The lattice parameter a of WN (WC type) as a function of share of N replaced by P, and where it meets the target

To see at which share of N replaced by P WN (WC type) attains a lattice parameter a of 3.2230 Å, within 0.0200 Å, we run a sequence of calculations with r2SCAN in VASP. It is worth stating the constraint explicitly: the only settings available for runs are 0, 33.3, 66.7, 83.3 and 100 %.

Starting at 33.3 %, we find 3.0106 Å. That is too low, and from one run we cannot tell which way to go. So we try 66.7 % as well, which gives 3.1319 Å. The step helped but fell short, so we push on to 83.3 %, which yields 3.1841 Å. A linear estimate from the last two runs puts the target at roughly 96 %. The nearest setting is 100 %, which gives 3.2357 Å. That lies within the tolerance of the target, so the search ends here.